**Finding a target longitudinal speed of sound among crystals that contain tin**

Which of 12 crystals that contain tin has a longitudinal speed of sound of 3.36 km/s, within 0.10 km/s? We calculate the longitudinal speed of sound for one candidate at a time, with MACE-MPA-0 in MACE. The known values of the mean atomic mass are these:

| candidate | structure | mean atomic mass (u) |
|---|---|---|
| TiRu2Sn | Heusler | 92.18 |
| SrMnSn2 | I4/mmm | 94.99 |
| Be2GeSnAs4 | I-4 | 63.63 |
| Sr6GeSnO2 | Imm2 | 74.91 |
| Si2Sn | I-4m2 | 58.29 |
| SiGe4Sn3C2 | Cm | 69.88 |
| AgSnBO4 | I-4 | 43.06 |
| Ba2SnPbO6 | P4/mmm | 69.66 |
| SnSiO4 | Pmmm | 35.13 |
| Cu3Ag3Sn2 | Pmm2 | 93.96 |
| In3Cu4Sn | Pmm2 | 89.67 |
| Ge2SnTeSe2 | P3m1 | 91.59 |

For crystals that contain tin, earlier results link mean atomic mass and longitudinal speed of sound. Where the mean atomic mass is higher, the longitudinal speed of sound is mostly lower. This helps us pick candidates.

The first candidate is SrMnSn2. Its longitudinal speed of sound comes out as 3.13 km/s.

Too low. We need a lower mean atomic mass, so we take Ge2SnTeSe2 (91.59 u). It gives 2.87 km/s.

This goes against our guide. The result for Ge2SnTeSe2 is further from the target. Clearly the mean atomic mass does not decide everything. The search goes on. To raise the value toward the target, a crystal with a lower mean atomic mass is chosen next: In3Cu4Sn, at 89.67 u, which gives 3.32 km/s.

The result is close enough to 3.36 km/s, and the search stops here.